At which thickness of a film with (11-20) faces does the band gap of CdZnS2 (R3m) hit 2.164 eV, within 0.010 eV? We find out by running PBE calculations in SIESTA. The choice is restricted to the settings we can actually run, which are 5.9, 7.9, 9.9 and 11.8 Å.

At 5.9 Å, the first result is 2.205 eV. Too high at the very first setting, which was already at the edge of the range. So the search can only continue on one side, and 9.9 Å is the next stop. It returns 2.042 eV. The runs at 5.9 Å and 9.9 Å fall on either side of the target. A run at 7.9 Å, between the two, gives 2.163 eV. That result is within the tolerance, which wraps up the search after three runs.